# Finding the biaxial strain in the (001) plane at which WMo2 (Fmmm) reaches a target strain normal to the plane

Sought: the biaxial strain in the (001) plane that brings the strain normal to the plane of WMo2 (Fmmm) to -0.63 %, within 0.10 %. Each run uses EAM in LAMMPS 22 Jul 2025. The available settings are -1.5, -0.75, +0.75 and +1.5 %. No other setting can be run.

At +1.5 %, the first calculation gives -1.27 %.

It is known that a crystal that is stretched in a plane usually gets thinner across it. Because the current value is too low, the next run used -0.75 % and obtained 0.63 %.

By a straight line through the last two runs, the target lies at about +0.74 %. Taking the nearest setting, +0.75 %, the result is -0.64 %.

Since the result is within the tolerance, the search ends.